Here is our question. At which pressure does the density of Pt (fcc) reach 22.38 g/cm³, within 0.03 g/cm³? We answer it with LDA calculations in GPAW. Keep in mind that only a few settings are available. They are 0, 2.5, 5 and 10 GPa.

The first run is at 2.5 GPa. It gives 22.22 g/cm³. The current value is too low. Here the physics helps, since pressure raises the density. The next setting is therefore 10 GPa. It gives 22.72 g/cm³. Draw a straight line through the last two runs. It reaches the target at about 4.9 GPa. The nearest available setting is 5 GPa, which gives 22.39 g/cm³. The result is close enough to the target of 22.38 g/cm³. We can stop the search now.